## Finding the number of layers that gives HfSeS (P3m1) the wanted band gap

Using r2SCAN+rVV10 in VASP 6.6.1, we look for the number of layers at which HfSeS (P3m1) has a band gap of 1.043 eV, give or take 0.009 eV. For the structures, we relied on a prior relaxation with PBE+D3(BJ). Calculations are only available at the following settings: 1, 2, 3 and 4 layers.

The first run, at 2 layers, gives 0.934 eV. Too low so far. Since one run gives no direction, we add a run at 1 layer and get 1.048 eV. With that, the result is within the tolerance and the search is done.